For MnI2 (C2/m), the aim was to find the strain along [010] under uniaxial stress at which the density came to 5.532 g/cm³, to within 0.004 g/cm³. This was done by calculations with LDA, using CP2K. No settings other than 0, +1.2, +2.4 and +3.6 % could be used for the runs.

At +2.4 %, the first calculation yielded 5.477 g/cm³. The current result was too low. As stretching a crystal usually lowers its density, the setting was moved to +1.2 %, where the value came out at 5.505 g/cm³. By a linear estimate through the last two points, the target lay at about 0.0 %. At 0 %, the nearest setting that could be used, the result was 5.533 g/cm³. With this value inside the tolerance, the search was complete after three runs.

All calculations mentioned in this section appear below, listed in the sequence in which they were run.

| strain (%) | density (g/cm³) |
|---|---|
| 2.4 | 5.477 |
| 1.2 | 5.505 |
| 0 | 5.533 |